## Finding the pressure that gives Ba2SrTi3O9 (Cmmm) the wanted mean nearest-neighbour distance

So here's the problem: for Ba2SrTi3O9 (Cmmm), what pressure gives a mean nearest-neighbour distance of 2.128 Å, to within 0.003 Å? We'll work it out with rigid-ion Morse calculations in LAMMPS. We can only run the calculation at a fixed set of settings, namely 0, 5, 10 and 20 GPa.

Starting at 0 GPa, the result is 2.146 Å.

The current value is too high. It is known that pressure usually brings the atoms closer together. Following that, the next setting is 10 GPa, with a result of 2.109 Å.

A straight line through the last two results hits the target at roughly 4.9 GPa. The nearest setting to that is 5 GPa, which gives 2.126 Å.

This result is within the tolerance, which ends the search.